# Tuning the volume per atom of GaIn2As3 (P6_3mc) by biaxial strain in the (0001) plane

The biaxial strain in the (0001) plane giving GaIn2As3 (P6_3mc) a volume per atom of 27.30 Å³ (within 0.04 Å³) is sought. Each run uses PBE in VASP. Runs are available only at -1, -0.5, 0, +0.5 and +1 %.

Run 1, at 0 %: 27.70 Å³. Because stretching a crystal usually gives it more volume, a value that is too high calls for a step toward -1 %. Run at -1 %: 27.27 Å³. This is within the tolerance around the target of 27.30 Å³, so the search ends here after two runs. Interpolated setting for exactly 27.30 Å³: about -0.930 %.